Matching a wanted mean nearest-neighbour distance within crystals that contain platinum

The aim here is to find, among 13 crystals that contain platinum, one with a mean nearest-neighbour distance of 2.7019 Å to within 0.0200 Å. Each candidate gets its own PBEsol calculation in CP2K, one after the other. Here is the mean atomic mass of each candidate, which we already know:

```
candidate	mean atomic mass (u)
Li3ZnPt3Ge (Pmm2)	93.01
NiPtTe2 (R3m)	127.24
PtTe2 (CdI2 type)	150.09
Fe2NiPt (Pmmm)	91.37
TaPt4 (I4/m)	192.25
PtGe3S4 (Pmmm)	67.65
La2Pd3Pt3 (P-4m2)	147.79
TiPtSi (half-Heusler)	90.34
TiNi2PtSi4 (Pm)	59.08
NbPt3 (Cu3Au type)	169.54
Ni3PtSi2Ge2 (Pm)	71.57
PtRu3 (Cu3Au type)	124.57
Co3PtSi2Ge2 (Pm)	71.66
```

Among crystals that contain platinum, a higher mean atomic mass has mostly gone with a larger mean nearest-neighbour distance in earlier results, so that is our guide here. First up is Ni3PtSi2Ge2, with a mean nearest-neighbour distance of 2.3437 Å. The result is below the target, so the next pick has a higher mean atomic mass. That is PtTe2, with 150.09 u, and it gives 2.7265 Å. Going by a linear estimate from the last two results, the target lies at a mean atomic mass of about 145.04 u. The best match left is La2Pd3Pt3 at 147.79 u, giving 2.9534 Å. Contrary to the rule of thumb, La2Pd3Pt3 took us further from the target. Clearly the mean atomic mass doesn't decide everything, and the search goes on. To bring the value down to the target, we chose a crystal with a lower mean atomic mass, namely Fe2NiPt at 91.37 u. The result is 2.4984 Å. The straight line through the last two results reaches the target at a mean atomic mass of about 116.60 u, so PtRu3, with 124.57 u, is next. It comes out at 2.6900 Å. This is the one we were looking for, found after five runs.